We want to find the pressure at which ScAlO3 (C2/c) has a lattice parameter c of 5.195 Å, give or take 0.010 Å. The runs use rigid-ion Morse in LAMMPS 22 Jul 2025. The choice is limited to 0, 4, 8 and 12 GPa. Runs at other settings are not possible.

The first run, at 0 GPa, gives 5.224 Å. The result so far is too high, and pressure usually shortens the lattice parameters. On that basis the search continues with 8 GPa, which returns 5.130 Å.

Drawing a straight line through the last two results, we expect the target at about 2.5 GPa. The nearest setting we can use is 4 GPa, and it gives 5.176 Å. Settings 0 GPa and 4 GPa bracket the target of 5.195 Å, but neither result lies within the tolerance, and there is no available setting between them. The best we can report is 4 GPa, which gave 5.176 Å. Linear interpolation between the two places the target at about 2.4 GPa.